Aim: find the biaxial strain in the (110) plane at which NbAlPb2O6 (P4/mmm) has a mean nearest-neighbour distance of 2.1080 Å (tolerance 0.0020 Å). Method: PBEsol, run in VASP 6.6.1. The available settings are 0, +1.2, +2.4 and +3.6 %. No runs are possible between or beyond them.

Run 1, at 0 %, gives 2.0822 Å. As the value is too low and stretching a crystal usually moves its atoms apart, the search moves to +2.4 %. This gives 2.1092 Å. That meets the target of 2.1080 Å within tolerance. No further runs needed.